# The volume per atom of crystals of space group Cm: a screening

This search goes through 16 crystals of space group Cm to find a volume per atom of 21.522 Å³, within 0.800 Å³. We calculate the volume per atom with PBE+D3(BJ) in GPAW 26.7.0 for one crystal at a time.

The following table shows the mean atomic mass, known in advance for every candidate.

| candidate | mean atomic mass (u) |
|---|---|
| Bi2IBr | 156 |
| Bi2I3Br3 | 130 |
| Li3AlGaInO6 | 27 |
| Bi4AsTe3SeBr | 145 |
| GaIn2Se2S | 82 |
| Nb2WMoS8 | 60 |
| Bi3SbTe3S3 | 123 |
| BiSb3Te5Se | 129 |
| Sn3Se5S | 87 |
| NbWMoS6 | 63 |
| Mg2Cd2TeSe3 | 80 |
| WMoSeS3 | 76 |
| Ga2In4Se5S | 85 |
| HfTiSe2S2 | 75 |
| ReMoSe4 | 100 |
| In6Se5S | 93 |

Among crystals of space group Cm, a higher mean atomic mass mostly goes with a larger volume per atom, as earlier results show. The search uses this to choose its candidates.

1. A first calculation for Bi3SbTe3S3 yields 29.186 Å³.
2. The result lies above the target. We therefore turn to In6Se5S, whose mean atomic mass of 93 u is lower, and obtain 28.519 Å³.
3. Too high, so we pick a crystal with a lower mean atomic mass, namely NbWMoS6 at 63 u. It yields 17.474 Å³.
4. The last two points, on a straight line, place the target near a mean atomic mass of 74 u. We choose HfTiSe2S2, whose mean atomic mass of 75 u comes closest, and obtain 21.235 Å³.

With this result, the search has found the crystal it needs.